So, for Mg2Zn2CdO5 (R3m): which strain along [0001] under uniaxial stress brings its transverse strain to -0.4 %, to within 0.1 %? We'll work it out with PBEsol, using VASP 6.6.1. Keep in mind that the choices are -3, -1.5, +1.5 and +3 %. We can't do a run at any other setting.

At -3 %, the result is 0.9 %. The value so far is too high, and we know that a crystal that is stretched in one direction usually shrinks across it. That points us to -1.5 %, which gives 0.5 %.

A straight line through the last two runs hits the target at about +1.9 %. The nearest setting we can use is +1.5 %, which gives -0.4 %. That's within the tolerance of the target, so we can stop here.

All the runs we just went through are collected below, in the order they were made.

\begin{tabular}{lr}
\hline
strain (\%) & transverse strain (\%) \\
\hline
-3 & 0.9 \\
-1.5 & 0.5 \\
1.5 & -0.4 \\
\hline
\end{tabular}